# Screening of crystals that contain tellurium for a chosen band gap

Among 12 crystals that contain tellurium, one with a band gap of 1.33 eV is sought. The tolerance is 0.10 eV. Calculations use HSEsol in VASP and cover one candidate per run. Each crystal structure was first relaxed with PBE. The present values were calculated afterwards.

The mean atomic mass is available for all candidates. The table shows it.

| candidate | mean atomic mass (u) |
|---|---|
| GeSnSb2Te5 (Cm) | 119.21 |
| Cd2TeSe (P-4m2) | 107.85 |
| LiInTe2 (P-4m2) | 94.24 |
| CsCrP2Te7 (C2) | 103.64 |
| In2TeS (Pmn2_1) | 97.32 |
| Cd6Te2SeS3 (P31m) | 92.07 |
| ZnCdTe2 (P3m1) | 108.25 |
| Na2Te (antifluorite) | 57.86 |
| Hg2TeSe (R3m) | 151.94 |
| Mg4Te3Se (Cm) | 69.87 |
| ZnHg2Te2S (P3m1) | 125.64 |
| Zn2TeSe (P3m1) | 84.33 |

Earlier results for crystals that contain tellurium show a trend. Those with a higher mean atomic mass mostly have a smaller band gap. This guides the choice of candidates. The search starts with LiInTe2. The calculated band gap is 1.44 eV. The value lies above the target. So the next candidate should have a higher mean atomic mass. In2TeS is chosen, at 97.32 u. Its result is 1.73 eV. With In2TeS, the value moved the wrong way. So the mean atomic mass alone does not decide the outcome. Since the value is too high, ZnCdTe2 follows. Its mean atomic mass of 108.25 u is higher. The calculation gives 1.38 eV. This crystal is the one sought. The search ends after three runs.